The task is to pick from 10 crystals that contain titanium the one whose Young's modulus comes within 10.0 GPa of 83.1 GPa. Calculations with PET-OMat-S in UPET 0.3.1 are run for one candidate at a time.

For each candidate, the formation energy has been calculated before, and we gather these values in the table below.

<table>
<tr><th>candidate</th><th>structure</th><th>formation energy (eV/atom)</th></tr>
<tr><td>ZrTiTa2Si4</td><td>Pmmm</td><td>-0.36</td></tr>
<tr><td>TiNiSi</td><td>half-Heusler</td><td>-0.75</td></tr>
<tr><td>HfTiCu2Ge2</td><td>I4mm</td><td>-0.44</td></tr>
<tr><td>TiNb2MoN4</td><td>P3m1</td><td>-1.02</td></tr>
<tr><td>TiWN</td><td>Pmn2_1</td><td>-0.86</td></tr>
<tr><td>HfTiFe4</td><td>F-43m</td><td>-0.31</td></tr>
<tr><td>TiAl2Ni</td><td>Pmc2_1</td><td>-0.35</td></tr>
<tr><td>LiTi2</td><td>P6_3/mmc</td><td>0.36</td></tr>
<tr><td>TiVMnNi</td><td>P4mm</td><td>-0.27</td></tr>
<tr><td>Hf2Ti2CrC5</td><td>R-3m</td><td>-0.66</td></tr>
</table>

For crystals that contain titanium, earlier results indicate that formation energy and Young's modulus mostly run against each other. A higher formation energy tends to mean a smaller value of Young's modulus, and we let this steer the search. Beginning with TiNiSi, we find 222.8 GPa. This is too high, so we turn to a crystal with a higher formation energy: TiAl2Ni, whose formation energy is -0.35 eV/atom. It gives 87.2 GPa. We have therefore found the crystal we were looking for, after two runs in total.